The aim is to identify, among 13 films that contain silicon, a crystal whose ionisation energy is 7.24 eV within 0.10 eV. Calculations with r2SCAN in the unnamed code are performed on one candidate at a time.

For each candidate the band gap is known from prior calculations, as set out below.

| candidate | crystal structure | film | band gap (eV) |
|---|---|---|---|
| Si2N2O(010) | Cmc2_1 | 8.3 Å | 3.57 |
| Ag2SiTe3(010) | Cmc2_1 | 3.8 Å | 1.46 |
| Mg4SiGe(101) | P4/mmm | 10.9 Å | 0.73 |
| Si2Ge3Sn(11-20) | P3m1 | 6.0 Å, H-capped | 1.71 |
| ThHfSi2O8(100) | I-4m2 | 10.3 Å | 4.74 |
| CdSiN2(010) | Pna2_1 | 13.3 Å | 1.81 |
| Al8SiGeC4(11-20) | – | 7 Å, Ge at the surface | 0.46 |
| CdSiBi2(110) | I-42d | 4.6 Å | 0.54 |
| Ti2Pt2SiGe(11-20) | R3m | 10.4 Å | 0.21 |
| SiS2(110) | I-42d | 7.8 Å | 2.73 |
| ThSiO4(110) | I4_1/amd | 5.0 Å | 4.37 |
| Y2Si2O7(110) | C2/m | 10.8 Å | 4.86 |
| SnSiO4(100) | P-42_1m | 6.8 Å | 2.85 |

Among films that contain silicon, previous calculations indicate that a larger band gap generally accompanies a higher ionisation energy. The search is directed accordingly. The initial candidate, Si2Ge3Sn(11-20), gives a value of 4.83 eV. The value lies below the target. The next candidate is therefore ThSiO4(110), with a larger band gap of 4.37 eV, and its calculation yields 7.07 eV. According to a straight line through the two most recent results, the target corresponds to a band gap of about 4.57 eV. The candidate closest to this value is ThHfSi2O8(100), with 4.74 eV, and it produces 7.28 eV. Accordingly, this is the crystal sought, and no further candidates need to be examined.